### Looking for a target elastic constant C33 among crystals of space group P4/mmm

The goal: among 11 crystals of space group P4/mmm, find an elastic constant C33 of 105 GPa. Within 8 GPa is fine. The elastic constant C33 comes from PET-OMat-S, run in UPET, candidate by candidate.

Each candidate has a known volume per atom from earlier calculations. They are listed below.

\begin{tabular}{lr}
\hline
candidate & volume per atom (Å³) \\
\hline
Mn2ZnCd & 15.499 \\
Sc3AlCu2 & 17.962 \\
K2WSnO6 & 13.466 \\
Ti3NbMo4 & 16.105 \\
TaNbPt6 & 15.981 \\
Al4GaIr5 & 13.816 \\
Ba2AlPSe6 & 26.031 \\
VAg3 & 16.760 \\
Ti2CoPt & 14.596 \\
Rh6SiGe & 13.902 \\
CoNi6Pt & 11.464 \\
\hline
\end{tabular}

We look at earlier results for crystals of space group P4/mmm. Those with a larger volume per atom mostly show a lower elastic constant C33. So we choose with that in mind. Let's begin with Ti2CoPt. We get 211 GPa. Above target. Next is Sc3AlCu2, whose volume per atom is larger, at 17.962 Å³. We get 105 GPa. That is close enough to 105 GPa. We are done after two runs.